**Screening crystals of space group Pmmm by formation energy**

The task: among 10 crystals of space group Pmmm, find one with a formation energy of -0.5647 eV/atom, within 0.1000 eV/atom. Each candidate takes an r2SCAN calculation in VASP, run one after another.

Here is the mean nearest-neighbour distance of each candidate, as found in earlier calculations.

| candidate | mean nearest-neighbour distance (Å) |
|---|---|
| SnSiO4 | 1.8738 |
| Ru3WO8 | 1.9536 |
| ZrHf3C3O | 2.2787 |
| HfTi2TaO8 | 1.9988 |
| TaWO4 | 1.9912 |
| TiSiO4 | 1.8344 |
| YSc2BN4 | 2.0949 |
| InCuAu2 | 2.8488 |
| Ge3SnTe4 | 3.0028 |
| Ca3SnSe4 | 2.9780 |

In earlier results for crystals of space group Pmmm, the formation energy mostly rises with the mean nearest-neighbour distance, so a larger mean nearest-neighbour distance points to a higher formation energy. This guides our choice.

The calculation for TaWO4, the first candidate, gives -2.3900 eV/atom. The result is below the target, so we move to a larger mean nearest-neighbour distance. The crystal InCuAu2, at 2.8488 Å, gives -0.0991 eV/atom. Too high. We pick a crystal with a smaller mean nearest-neighbour distance, ZrHf3C3O (2.2787 Å), and get -1.6228 eV/atom. After three runs, we stop. The results and the search rule point to a mean nearest-neighbour distance between 2.2787 Å and 2.8488 Å for the wanted crystal. No candidate left untried has a value there. The nearest we found was -0.0991 eV/atom, for InCuAu2.